The question was at which biaxial strain in the (001) plane the strain normal to the plane of ZnCdSnO4 (Pmma) reaches 2.0 %, to within 0.2 %. I've tried to answer it with PBE calculations in VASP 6.6.1. Bear in mind that the only settings available for runs are -1.6, -0.8, +0.8 and +1.6 %.

The first run, at +0.8 %, gave −0.9 %. So far the value had come out too low. As a crystal that is stretched in a plane usually gets thinner across it, the sensible next step was −0.8 %, and that run gave 0.9 %. A straight line through the last two runs reaches the target at about −1.78 %. The nearest available setting is −1.6 %, which gave 1.9 %. That falls within the tolerance, so no further runs were needed.